We look for a mean nearest-neighbour distance of 2.4423 Å, within 0.0300 Å, among 9 crystals of three elements. The mean nearest-neighbour distance is calculated with LDA in the unnamed code, one candidate at a time. The table below gives the known mean atomic mass of each candidate.

| candidate | mean atomic mass (u) |
|---|---|
| Si3Ge3N8 (Imm2) | 29.6 |
| EuMg2Cu9 (P6_3/mmc) | 64.4 |
| GaInP2 (P3m1) | 61.6 |
| Al3InAs4 (P-43m) | 61.9 |
| ZrReS4 (P-6m2) | 67.6 |
| Ni2PtSi3 (P-4m2) | 66.1 |
| V3IrO8 (P2/m) | 39.4 |
| Ba2GeSn5 (Amm2) | 117.6 |
| Ta3Nb2N5 (Amm2) | 79.9 |

To choose, we use what earlier results show for crystals of three elements. Those with a higher mean atomic mass mostly have a larger mean nearest-neighbour distance as well.

We start with GaInP2. The result is 2.3990 Å.

The result is too low. We move to a higher mean atomic mass and take EuMg2Cu9 (64.4 u). It gives 2.5111 Å.

That is too high. So next we pick a crystal with a lower mean atomic mass: Al3InAs4, at 61.9 u. It gives 2.4628 Å.

The search is over after three runs: this crystal is the one we were looking for.